The search looks among 9 crystals that contain titanium for one with a formation energy of -0.942 eV/atom, within 0.090 eV/atom. Candidates are calculated one by one with r2SCAN in the unnamed plane-wave code. The candidates and their known mean atomic masses are:

| candidate | mean atomic mass (u) |
|---|---|
| TiAl2W3C2 (P3m1) | 84.67 |
| Ti2TaNbN4 (Cmmm) | 53.20 |
| Ti4Ni3IrSi4 (Pm) | 56.01 |
| TiCu (P4/nmm) | 55.71 |
| Ba3ZrTi2O9 (Cmm2) | 49.53 |
| TiCuO2 (R3m) | 35.85 |
| TiTaNbRu3 (P4mm) | 104.16 |
| TiNiSi4 (R-3m) | 36.48 |
| TiGeO4 (Pmmm) | 30.75 |

Among crystals that contain titanium, a higher mean atomic mass has mostly gone with a higher formation energy in earlier results. The search uses this to pick the next candidate.

First, Ba3ZrTi2O9 is calculated: -3.472 eV/atom. With the value too low, the next candidate is TiTaNbRu3, with a higher mean atomic mass (104.16 u). It yields -0.496 eV/atom. The target lies below this value, so Ti4Ni3IrSi4, at a lower mean atomic mass of 56.01 u, is calculated next: -0.911 eV/atom. The search ends with this crystal, which meets the target of -0.942 eV/atom after three runs.